The aim here is to find the biaxial strain in the (100) plane at which Si2GeO6 (C222) has a band gap of 4.33 eV, within 0.02 eV. The band gap was calculated with LDA in VASP. Before these calculations, the structures were relaxed with a different method, PBEsol. The setting can take only the values -1.2, 0, +1.2 and +2.4 %, and no other values were available for the calculations.

The first run, at 0 %, gives 4.27 eV. The value is below the target. Since one run alone cannot tell us which way to go, we tried +1.2 % next and obtained 4.15 eV. Since the last step went the wrong way, the next setting is -1.2 %, on the opposite side, giving 4.33 eV. That result lies within the tolerance, so the search stops after three runs.

Each run mentioned in the text appears in the table below, arranged in the order of calculation.

```json
[
  {"strain (%)": 0, "band gap (eV)": 4.27},
  {"strain (%)": 1.2, "band gap (eV)": 4.15},
  {"strain (%)": -1.2, "band gap (eV)": 4.33}
]
```